Runs with r2SCAN in VASP 6.6.1 search for the biaxial strain in the (001) plane that brings the volume per atom of Al2Cu (antifluorite) to 15.69 Å³, within 0.03 Å³. At -3, -2, -1 and 0 % a run is possible, and at no other setting.

Starting at −1 % yields 15.51 Å³. Because stretching a crystal usually gives it more volume, a value that is too low calls for a move toward 0 %. There the result is 15.69 Å³. That is within the tolerance of the target, so the search ends.